**Searching crystals that contain chlorine for a target band gap**

HSE06@PBE calculations in GPAW are run on 10 crystals that contain chlorine, one at a time, until one shows a band gap of 2.7 eV within 0.2 eV. Structure relaxation had been done beforehand with r2SCAN.

The following table gives the mean atomic mass, already known, for each candidate.

```
candidate,mean atomic mass (u)
Y3CCl5 (P-62m),50.66
NaClO4 (F-43m),20.41
K2AgBiCl6 (Fm-3m),60.77
KLiSn4Cl10 (I422),54.71
Cs2Pb2Br3Cl3 (Pmm2),102.63
Rb2SnCl6 (Fm-3m),55.82
Hg2ICl (I4mm),140.88
KClO3 (P2_1/m),24.51
CsCdBr2Cl (P4/mmm),88.12
SrCl2 (fluorite),52.84
```

Among crystals that contain chlorine, a higher mean atomic mass has mostly gone with a smaller band gap in earlier results, and the search uses this.

The first candidate is SrCl2, with a band gap of 6.5 eV. The last result is above the target, so Hg2ICl follows, whose mean atomic mass of 140.88 u is higher. It yields 2.7 eV. This crystal is the one that was looked for, so the search ends after two runs.